**Tuning the density of C (R-3m) through the biaxial strain in the (0001) plane**

At which biaxial strain in the (0001) plane does C (R-3m) attain a density of 2.350 g/cm³ within 0.010 g/cm³? I address this question with LDA in VASP. The settings available to me were -2, -1, 0, +1 and +2 %, and I have no results in between.

My first run, at 0 %, gives 2.246 g/cm³. At this point my result was too low. It is known that stretching a crystal usually lowers its density, so the next setting I chose was −1 %, and it yielded 2.303 g/cm³. Following a straight line through the last two runs, the target should lie near −1.8 %. The nearest available setting, −2 %, gives 2.355 g/cm³. This matches the target of 2.350 g/cm³ within the tolerance, so I stopped the search after three runs.